The aim here is to find the pressure for which W (bcc) has a volume per atom of 15.41 Å³, within 0.01 Å³, using PBEsol calculations in the unnamed plane-wave code. Runs are limited to 0, 2, 4 and 6 GPa, and no intermediate settings are available.

A first calculation is made at 0 GPa and gives 15.69 Å³. So far the value is too high. It is known that pressure lowers the volume per atom. The search therefore moves to 4 GPa, which gives 15.51 Å³. A linear estimate from the last two results places the target near 6.2 GPa. We therefore run at 6 GPa, the closest available setting, and obtain 15.42 Å³. With this, the target of 15.41 Å³ is met within the tolerance, and the search stops here.

The table below gives the complete set of runs described here, in chronological order.

```
pressure (GPa)  volume per atom (Å³)
0                              15.69
4                              15.51
6                              15.42
```